**Screening of crystals of three elements for a given elastic constant C11**

We sought the crystal among 15 crystals of three elements whose elastic constant C11 is 135 GPa, within 10 GPa. The elastic constant C11 was calculated for one candidate at a time with PET-OMat-S+D3(BJ) in UPET 0.3.1. The table below lists the volume per atom of each candidate, taken from earlier calculations.

```
candidate	structure	volume per atom (Å³)
TiSn2S6	P-3m1	21.4
Al2SeS	R3m	22.9
Si3Ge3N8	R-3m	9.1
Al6TeO12	R-3	9.2
Hg5Te4Se	I-4	34.0
MoSeS	R3m	18.5
Cs2SnBr6	Fm-3m	36.2
InHO2	Pa-3	9.6
Be2AsI	P3m1	20.8
TiBrCl	P4/nmm	21.7
Ba2PI	R-3m	39.6
HfTiS4	P3m1	20.2
Ga4Se3S	R3m	23.7
HfSiC2	P3m1	13.0
CdHg4Te5	I-4m2	35.1
```

The search is guided by a trend seen in earlier results for crystals of three elements. In these, a larger volume per atom is mostly accompanied by a lower elastic constant C11.

We started with Be2AsI, which gave 120 GPa. To raise the result, the next candidate needed a smaller volume per atom. HfTiS4, with 20.2 Å³, gave 132 GPa. It is therefore the crystal that was looked for. The search required two runs.